At what strain along [001] under uniaxial stress does WMoSe4 (Pmmn) attain a minimum direct gap of 1.06 eV, to within 0.01 eV? Calculations with PBE+D3(BJ) in VASP are used to answer this. Within this study, a crystal can be evaluated at -4.5, -3, -1.5 and 0 % only.

The first run, at −1.5 %, gives 1.03 eV. The result lies below the target. To establish which way to proceed, the calculation is repeated at −4.5 %, with the result 0.95 eV. A straight line through the last two results reaches the target at about −0.4 %. The nearest available setting, 0 %, gives 1.06 eV. This value satisfies the tolerance, and the search therefore ends.